Which of 14 crystals that contain aluminium has a mean nearest-neighbour distance of 1.59 Å, within 0.04 Å? We calculate the mean nearest-neighbour distance with PET-MAD-S 1.6+D3(BJ) in UPET 0.3.1, one candidate at a time. For every candidate, the mean atomic mass is known in advance:

```
candidate	mean atomic mass (u)
YAl2InN4 (Pmm2)	39
YAl2GaN4 (Pmm2)	34
Al2Ga2As3P (Amm2)	56
Al3GaSb4 (R3m)	80
Al5GaSb6 (Pm)	78
BaAlGeH (P3m1)	59
Al2Ag2TeSe3 (C2)	79
AlB3N4 (Cm)	14
Al2In2As3P (Cm)	67
Al4GaAs5 (I-4)	55
AlGa2Sb3 (I-4m2)	89
AlB5PN5 (Cm)	15
Al3Ga3Sb3AsP2 (P31m)	66
AlPS4 (P222)	31
```

Earlier results on crystals that contain aluminium guide the selection. Where the mean atomic mass is higher, the mean nearest-neighbour distance is mostly larger as well.

The first candidate is YAl2InN4, with a mean nearest-neighbour distance of 2.10 Å.

The value is too high. Next comes AlB3N4, with a lower mean atomic mass of 14 u, and it gives 1.60 Å.

The result matches the target of 1.59 Å within the tolerance. This is the crystal the search looks for.